For MgZnO2 (P4/mmm), the mean nearest-neighbour distance should come to 2.0662 Å, within 0.0020 Å. Calculations with PET-OMAD-S in UPET determine the biaxial strain in the (001) plane needed. Calculations are available only at the following settings: 0, +1, +2 and +3 %.

Starting at 0 %, the run gives 2.1156 Å. Starting at an extreme setting gave a value above the target. The remaining candidates therefore all lie on one side, and +2 % is tried next. The result is 2.0821 Å. A straight line through the last two runs reaches the target at about +2.9 %. The nearest available setting is +3 %, which gives 2.0673 Å. That falls within the tolerance, which ends the search. It took three runs in total.